Which of 11 films that contain selenium has an electron affinity of 4.19 eV, within 0.06 eV? To answer this, we calculate the electron affinity of one candidate after another with r2SCAN+D3(BJ) in VASP. The crystal structures used here had previously been relaxed with PBE.

The band gap of each candidate is known from earlier calculations and is listed in the following table.

| candidate | crystal structure | film | band gap (eV) |
|---|---|---|---|
| GeSe2(110) | I-42d | 12.9 Å | 1.706 |
| MgCd4Se5(11-20) | R3m | 6.5 Å | 2.035 |
| In2SeS2(100) | C2 | 9.9 Å | 1.260 |
| Bi2Sb2Te3Se3(010) | Cm | 8.4 Å | 1.323 |
| BiSb3Te5Se(010) | Cm | 4.3 Å | 1.732 |
| CdHgTeSe(11-20) | – | 9 Å, Te at the surface | 1.464 |
| Ge5Se4O6(0001) | – | 10 Å, Se at the surface | 0.172 |
| Mg2SeS(11-20) | P3m1 | 8.3 Å | 3.675 |
| CdHgSeS(11-20) | – | 9 Å, S at the surface | 1.420 |
| CdHg4Se5(100) | I-4m2 | 6.6 Å | 0.935 |
| HgCdSe2(11-20) | – | 9 Å, Se at the surface | 1.349 |

The choice is guided by a tendency seen in earlier results for films that contain selenium: a larger band gap mostly goes with a smaller electron affinity.

The first calculation, for CdHgSeS(11-20), yields an electron affinity of 4.54 eV.

Since the value is too high, the next candidate should have a larger band gap. We choose BiSb3Te5Se(010) (1.732 eV), which gives 3.48 eV.

The last two results suggest, on a straight line, a band gap of about 1.523 eV. We therefore calculate CdHgTeSe(11-20), whose band gap of 1.464 eV is the closest remaining, and obtain 4.16 eV.

This meets the requirement, and the search is complete after three runs.